Selection of a crystal from crystals of space group Pm-3m by its density

Using PET-MAD-S 1.6 in UPET, we compute the density of 13 crystals of space group Pm-3m one by one until a candidate reaches 2.466 g/cm³ within 0.300 g/cm³.

The candidates and their known mean atomic mass are as follows.

| candidate | mean atomic mass (u) |
|---|---|
| Ti3AlGe | 49 |
| Ca4S3O | 34 |
| LuY3N4 | 62 |
| K3TeF | 53 |
| Li8SO3 | 11 |
| Ti3TaC4 | 47 |
| CaSn3Te4 | 113 |
| ZrHf3N4 | 85 |
| LaPd3B | 94 |
| K3BrO | 43 |
| Mg3H3N | 13 |
| Li8Te3O | 38 |
| Y4PTe3 | 96 |

The choice follows a trend from earlier results: among crystals of space group Pm-3m, a higher mean atomic mass mostly comes with a higher density.

For CaSn3Te4, the first candidate, the calculation gives 5.800 g/cm³. This is too high, so we turn to a crystal with a lower mean atomic mass: ZrHf3N4, with a mean atomic mass of 85 u, gives 12.054 g/cm³. Contrary to the rule of thumb, ZrHf3N4 takes the value further from the target. The mean atomic mass evidently does not decide the outcome alone, and the search goes on. A lower mean atomic mass should lower the result, so we calculate Li8SO3, with 11 u, and find 1.935 g/cm³. A linear estimate from the last two results places the target near a mean atomic mass of 15 u. The nearest remaining candidate, Mg3H3N with 13 u, yields 2.054 g/cm³. The value falls short of the target. We therefore choose Li8Te3O, whose mean atomic mass is higher at 38 u, and obtain 3.397 g/cm³. The value exceeds the target. We therefore choose Ca4S3O, whose mean atomic mass is lower at 34 u, and obtain 2.661 g/cm³. The value matches the target of 2.466 g/cm³ within the tolerance, so this crystal ends the search after six runs.